### Screening crystals that contain tungsten by formation energy

Of 11 crystals that contain tungsten, one is sought whose formation energy is −0.31 eV/atom, within 0.02 eV/atom. Runs use r2SCAN+rVV10 in VASP, one candidate after another. Earlier calculations give the mean nearest-neighbour distance of each candidate, as listed below.

```
candidate	structure	mean nearest-neighbour distance (Å)
WSnSe2S2	P3m1	2.535
NbW3Se8	P-6m2	2.550
Nb3WTe7S	Pm	2.722
W3MoSe8	P-6m2	2.533
WMoTe3Se	P2_1/m	2.630
W2MoTe6	P3m1	2.726
CrWO6	Amm2	1.713
WMoTe3Se	P3m1	2.665
TaW3Se8	P-6m2	2.549
WMo2Te4Se2	P3m1	2.661
V2W	I4/mmm	2.624
```

Earlier results for crystals that contain tungsten show that those with a larger mean nearest-neighbour distance mostly have a higher formation energy. This guides the choice here, though the rule is drawn from crystals that contain tungsten only.

The first candidate is NbW3Se8, with a formation energy of −0.69 eV/atom.

Below the target, so the search moves to a larger mean nearest-neighbour distance. W2MoTe6, with 2.726 Å, gives −0.15 eV/atom.

A straight line through the two latest results meets the target at a mean nearest-neighbour distance of about 2.674 Å. WMoTe3Se (P3m1) (2.665 Å) is the nearest still untried, and it gives −0.30 eV/atom.

This is the crystal in question, and the search ends.